We want to find, among 16 crystals that contain germanium, one whose band gap is 4.327 eV to within 0.200 eV. Each candidate is calculated in turn with LDA in SIESTA 5.4.2. All structures were first relaxed with r2SCAN and then used as they were.

The candidates and their known mean atomic mass are these:

| candidate | structure | mean atomic mass (u) |
|---|---|---|
| Co3PdSi3Ge | R3 | 55.01 |
| Sr2HfGeO6 | Fm-3m | 52.24 |
| Ti2Pd3MoGe3 | Amm2 | 80.98 |
| Pd2Pt2Si3Ge | Pm | 94.99 |
| Ti2SiGe | Pmc2_1 | 49.11 |
| GeO2 | I4/mmm | 34.88 |
| Ge11Sn3 | Cm | 82.50 |
| MgSc2GeO6 | P2_1/c | 28.28 |
| TiMoSiGe | P-6m2 | 61.13 |
| HfGeO4 | P-4m2 | 52.52 |
| CsNaGe2Br6 | Pm | 78.06 |
| NaGe5 | P-42_1m | 64.36 |
| ZrGe2SnO6 | Fm-3m | 45.12 |
| TiGeO4 | I-4m2 | 30.75 |
| LiGe2N3 | Cmc2_1 | 32.37 |
| Mg2GePbO4 | Cm | 49.05 |

The choice is guided by a trend seen in earlier results for crystals that contain germanium: a higher mean atomic mass mostly comes with a smaller band gap.

Starting with CsNaGe2Br6, we obtain 2.854 eV. The value lies below the target, so the next candidate should have a lower mean atomic mass. We choose TiMoSiGe (61.13 u) and obtain 0.000 eV. Here the rule of thumb fails: TiMoSiGe lies further from the target, which shows that the mean atomic mass is not the only factor. Since the result is too low, we move to MgSc2GeO6, whose mean atomic mass of 28.28 u is lower. Its result is 4.291 eV. This is the crystal we wanted, and the search ended after three runs.